A crystal with a chosen electron affinity among films with (110) faces that contain tellurium

I ask which of 11 films with (110) faces that contain tellurium has an electron affinity of 3.69 eV, within 0.10 eV, and calculate the electron affinity for one candidate at a time with HSE06@PBE in GPAW 26.7.0. The structures used here had been relaxed beforehand with PBE, not with the method of the calculations themselves. I list the band gap of each candidate as found in earlier calculations.

| candidate | crystal structure | film | band gap (eV) |
|---|---|---|---|
| BaTe(110) | rock salt | 22.6 Å | 2.00 |
| Na2Ag4Te3(110) | – | 8 Å, Ag at the surface | 0.95 |
| Li2Te(110) | antifluorite | 11.5 Å | 3.33 |
| PbTe(110) | rock salt | 13.9 Å | 1.28 |
| Hg3TeSe2(110) | – | 7 Å, Se at the surface | 0.98 |
| Hg3Te2Se(110) | – | 14 Å, Se at the surface | 0.50 |
| SnTe(110) | rock salt | 13.6 Å | 0.78 |
| Na2Li4Te3(110) | – | 8 Å, Li at the surface | 2.80 |
| CdTe(110) | zinc blende | 9.4 Å | 2.01 |
| HfGeTe4(110) | Cmc2_1 | 3.8 Å | 2.00 |
| Pb2TeS(110) | P4/mmm | 9.5 Å | 0.61 |

For films with (110) faces that contain tellurium, earlier results show that a smaller electron affinity mostly comes with a larger band gap. This guides my choice among the candidates.

I start with BaTe(110) and obtain 2.45 eV. To bring the value up I take SnTe(110), whose band gap of 0.78 eV is smaller. It yields 3.85 eV. Drawing a straight line through the two latest results, I expect the target at a band gap of roughly 0.92 eV. Among those left, Na2Ag4Te3(110), at 0.95 eV, is nearest, and I obtain 4.83 eV. This goes against the rule: Na2Ag4Te3(110) lies further from the target than before. So band gap alone does not settle the matter, and I continue. Since the result lies above the target, I choose a candidate with a larger band gap. It is PbTe(110) (1.28 eV), and the result is 3.78 eV. The search is complete after four runs, since this is the crystal sought.